### Finding the share of O replaced by S at which LiO (P6_3/mmc) reaches a chosen mean nearest-neighbour distance

For LiO (P6_3/mmc), the question is what share of O replaced by S gives a mean nearest-neighbour distance of 1.91 Å, within 0.03 Å. Runs at different settings were calculated in Quantum ESPRESSO 7.5 with PBE. No settings other than 0, 25, 50, 75 and 100 % can be used in the calculations.

The value at 75 %, the first setting tried, is 2.21 Å.

So far the value is too high, and one run cannot tell which way to go. The second run, at 25 %, gives 1.92 Å.

This meets the target of 1.91 Å within the tolerance, and the search ends.